## Pressure and the volume per atom of AlB7P2N6 (Pm)

GFN1-xTB calculations in tblite locate the pressure that gives AlB7P2N6 (Pm) a volume per atom of 11.141 Å³, within 0.070 Å³. The setup permits calculations at 0, 0.5, 1 and 1.5 GPa and at no other settings.

The first run, at 1 GPa, gives 10.691 Å³. The current result is too low, and pressure lowers the volume per atom. The search therefore tries 0 GPa next and obtains 11.963 Å³. A straight line through the last two runs reaches the target at about 0.65 GPa. The nearest available setting is 0.5 GPa, which gives 11.132 Å³. That meets the target of 11.141 Å³ within the tolerance, and the search stops.